## Which of the crystals that contain strontium reaches the wanted mean nearest-neighbour distance

Which of 12 crystals that contain strontium has a mean nearest-neighbour distance of 2.6546 Å, within 0.0300 Å? The mean nearest-neighbour distance is calculated with PBEsol in VASP, one candidate at a time.

For each candidate, the mean atomic mass is already available:

```
candidate   structure  mean atomic mass (u)
SrMoSO2        P4/mmm                 49.53
Sr2CaWO6        Fm-3m                 49.52
Sr2AgPtAs2      P-6m2                104.67
SrClF          P4/nmm                 47.36
SrSc2FeO6         R-3                 32.94
Sr3Ga2Se6      I4/mmm                 79.65
K2SrNb2O7      I4/mmm                 38.64
BaSrPb2O6       Fm-3m                 73.53
Sr2ZrO4        I4/mmm                 47.21
BaSrBi         I4/mmm                144.64
Sr2PdWO6        Fm-3m                 56.15
SrHfTa2O8          Cm                 63.00
```

Earlier results for crystals that contain strontium show that those with a higher mean atomic mass mostly have a larger mean nearest-neighbour distance. This guides the choice of the next candidate.

1. First comes BaSrPb2O6, with a mean nearest-neighbour distance of 2.3084 Å.
2. The result is below the target. A crystal with a higher mean atomic mass is next, Sr2AgPtAs2 at 104.67 u, and it gives 2.7640 Å.
3. The result is above the target. A crystal with a lower mean atomic mass is next, Sr3Ga2Se6 at 79.65 u, and it gives 2.6276 Å.

That matches the target of 2.6546 Å, so this is the crystal sought. The search stops here.